The aim is to find the number of layers that brings the minimum direct gap of ZrCl2 (R3m) to 1.541 eV, within 0.009 eV. This is done by a sequence of calculations with PBE+D3(BJ) in VASP. The settings open to calculation are restricted to 1, 2, 3 and 5 layers.

A value of 1.639 eV results from the first run, at 1 layer. The first run was made at the outermost setting available, and the value it gave lies above the target. Only settings on one side therefore remain, and the next run is made at 3 layers, which gives 1.506 eV.

The target lies between the results at 1 layer and 3 layers, so the next run is made at 2 layers, between the two. It gives 1.545 eV. The target is thus met at 2 layers, with 1.545 eV, after three runs.